For AlGa3O6 (R3), the biaxial strain in the (0001) plane is varied until the mean nearest-neighbour distance equals 1.9260 Å within 0.0030 Å. Each run uses PBE in VASP. The settings at which a run can be performed are -3, -1.5, 0, +1.5 and +3 %, and no intermediate values are available.

Starting point: −3 %, with a result of 1.8956 Å. −1.5 % is chosen next because the value so far is too low and stretching a crystal usually moves its atoms apart. It gives 1.9107 Å.

A straight line through the two latest results gives about 0.0 %. The nearest setting that can be used is 0 %. It gives 1.9268 Å. With this result inside the tolerance of the target, the search is complete.